At which biaxial strain in the (10-10) plane does the density of AlH3 (R-3c) reach 1.608 g/cm³, within 0.004 g/cm³? Calculations with PBEsol in Quantum ESPRESSO answer this. Calculations are available only at the following settings: -1, 0, +1 and +2 %.

We start at 0 % and obtain 1.581 g/cm³.

The value so far is too low. Since stretching a crystal usually lowers its density, the next setting should lie on the side this indicates, so we try −1 %. It gives 1.610 g/cm³. That is close enough to 1.608 g/cm³, and the search stops after two runs.